### Share of O replaced by S as a control on the shear modulus of MgZnCd2O4 (Amm2)

We sought the share of O replaced by S at which the shear modulus of MgZnCd2O4 (Amm2) reached 16.1 GPa to within 0.2 GPa, using PBE calculations in the unnamed plane-wave code. The search was limited to the settings for which runs were possible, namely 0, 50, 75 and 100 %.

We started at 50 %, which gave 18.2 GPa. The result exceeded the target. To find the direction, a second run followed at 0 %, which gave 24.8 GPa. From a straight line through the last two points, the target lay at about 66 %. The run at 75 %, the nearest setting, gave 16.0 GPa. This met the target of 16.1 GPa within the tolerance after three runs in total.

The runs described above are summarised below in chronological order.

<table>
<tr><th>share replaced (%)</th><th>shear modulus (GPa)</th></tr>
<tr><td>50</td><td>18.2</td></tr>
<tr><td>0</td><td>24.8</td></tr>
<tr><td>75</td><td>16.0</td></tr>
</table>